### The mean nearest-neighbour distance of Ta5WN3 (Cm) versus the biaxial strain in the (100) plane, and where it meets the target

At what biaxial strain in the (100) plane does Ta5WN3 (Cm) get a mean nearest-neighbour distance of 2.1103 Å, within 0.0020 Å? Calculations with PBE in Quantum ESPRESSO 7.5 answer that. The available runs are at -3, -2, -1 and 0 %, and computing at any other setting was not possible.

Starting at 0 %, the result is 2.1334 Å. Here the physics helps: stretching a crystal usually moves its atoms apart. With the current value too high, the search moves to -2 %, giving 2.1153 Å.

Drawing a straight line through the last two points puts the target near -2.6 %. At -3 %, the closest setting available, the result is 2.1060 Å. No setting hits the target. The target of 2.1103 Å lies between the results for -3 % and -2 %, two neighbouring settings, but neither is within tolerance. The closest is -3 % at 2.1060 Å, and a straight line between the two results reaches the target at about -2.5 %.